To find which of 15 crystals that contain indium reaches an isotopically pure lattice thermal conductivity at 300 K of 26.8 W/(m K) within 1.0 W/(m K), the candidates are calculated one after another with UPET 0.3.1 at the PET-OMat-S level.

Previous calculations have established the transverse speed of sound for each candidate, and the table that follows gathers these results.

| candidate | structure | transverse speed of sound (km/s) |
|---|---|---|
| Ga2InAsP2 | P3m1 | 2.86 |
| Al3GaIn2P6 | P3m1 | 3.39 |
| Al2In2SbP3 | Amm2 | 2.77 |
| Al2InSb3 | P3m1 | 2.22 |
| In7As6P | R3m | 2.26 |
| AlIn2P3 | I-4m2 | 3.02 |
| AlGa2In2N5 | I-4m2 | 3.73 |
| In3AsP2 | P-4m2 | 2.46 |
| GaInP2 | P3m1 | 2.94 |
| CuInS2 | I-42d | 2.31 |
| GaIn2Cu3O6 | C2/m | 2.71 |
| Ga3InSb2As2 | P3m1 | 2.32 |
| Al2In2BiP3 | Amm2 | 2.53 |
| In3Sb2P | Imm2 | 2.06 |
| In3AsP2 | I-4m2 | 2.45 |

The choice of candidates was guided by earlier results for crystals that contain indium, in which a higher transverse speed of sound is mostly accompanied by a higher isotopically pure lattice thermal conductivity at 300 K.

In3Sb2P is taken as the first candidate and yields 8.8 W/(m K). As the result falls short of the target, the search turns to a crystal with a higher transverse speed of sound, namely Al2In2BiP3 (2.53 km/s), and obtains 8.1 W/(m K). With Al2In2BiP3 the search moves away from the target, which indicates that the transverse speed of sound alone does not decide the outcome. Since the target is undershot, the next candidate is AlIn2P3, whose transverse speed of sound is higher at 3.02 km/s, and it returns 29.7 W/(m K). Joining the last two results by a straight line suggests a transverse speed of sound near 2.95 km/s. The nearest remaining candidate is GaInP2, with 2.94 km/s, for which the result is 41.1 W/(m K). The result for GaInP2 has moved away from the target, contrary to the rule of thumb, so the transverse speed of sound is evidently not all that matters. As the result exceeds the target, the search turns to a crystal with a lower transverse speed of sound, namely Al2In2SbP3 (2.77 km/s), and obtains 15.7 W/(m K). A straight line through the last two results puts the target at a transverse speed of sound of about 2.84 km/s. Of the remaining candidates, Ga2InAsP2 comes nearest with 2.86 km/s, and it gives 27.5 W/(m K). This crystal is therefore the one that was sought, and the search ended there.